Using WC in GPAW, I vary the biaxial strain in its plane until the work function of ReMoS4 (single layer) is 4.46 eV to within 0.01 eV. Before these runs, the structures were relaxed with PBE. For this, I am restricted to runs at 0, +0.8, +1.6 and +2.4 %.

Run 1 at 0 %: 4.53 eV.

My starting point was already at the end of the range, and the result there was too high. That leaves only one direction to go, so the next run was +1.6 %, which gave 4.46 eV. Good enough: the result is within tolerance, and I made two runs in total.